Which thickness of a film with (100) faces brings the mean nearest-neighbour distance of Sc3Ga2N5 (C2/m) to 2.09 Å, within 0.01 Å, can be answered with PBEsol calculations in VASP 6.6.1, and that is what was done here. Keep in mind that the available settings are limited to 4.5, 9, 13.5 and 18 Å.

Starting at 4.5 Å, the calculation yields 1.96 Å.

The first run used the setting at the very end of the range, and its result was too low, so the search continued with the settings on the only side left, beginning with 13.5 Å. It gave 2.07 Å.

The change was in the right direction, though not enough of it, so the next run continues to 18 Å. The result is 2.09 Å.

That falls within the tolerance, so no further runs are needed.